I sought the pressure at which the volume per atom of BP (wurtzite) comes to 11.341 Å³ with a tolerance of 0.030 Å³, running r2SCAN calculations in the unnamed plane-wave code at several settings. The available data are limited to the settings 0, 2.5, 5, 7.5 and 10 GPa.

The first run, at 0 GPa, gives 11.673 Å³. The value so far is too high. Since pressure lowers the volume per atom, I move to 2.5 GPa, which gives 11.507 Å³. On a linear estimate from the last two runs, the target lies at about 5.0 GPa. The next run was therefore at 5 GPa, which is as close as the settings allow, and it gives 11.352 Å³. The result falls within the tolerance, and three runs were enough to reach it.